We look for the biaxial strain in the (001) plane that brings the mean nearest-neighbour distance of MgO (rock salt) to 2.0810 Å within 0.0020 Å, using PBEsol in Quantum ESPRESSO. Only 0, +1, +2 and +3 % are available as settings for the runs.

We start at +3 % and obtain 2.0698 Å.

The run at the extreme setting returns a value below the target. This leaves settings on one side only, and the next candidate there is +1 %. It yields 2.0930 Å.

Through the last two results, a straight line hits the target near +2.0 %. At +2 %, the nearest setting we can use, we get 2.0811 Å.

We accept this result, since it falls within the tolerance around the target 2.0810 Å. The search ends after three runs.